At what biaxial strain in the (100) plane does the mean nearest-neighbour distance of Hf2SiSnO8 (I-4m2) reach 1.8632 Å, to within 0.0008 Å? We answer this with MACE-MPA-0+D3(BJ) calculations in MACE 0.3.16. Since calculations could be done at 0, +1.5, +3 and +4.5 % only, the question must be answered among these values.

The first run, at 0 %, gives 1.8472 Å. +3 % is the next choice: the value is too low, and stretching a crystal usually moves its atoms apart. It yields 1.8573 Å.

A straight line through the last two runs reaches the target at about +4.8 %. The nearest available setting is +4.5 %, which gives 1.8627 Å. Since this is within the tolerance of the target value, the search is complete after three runs.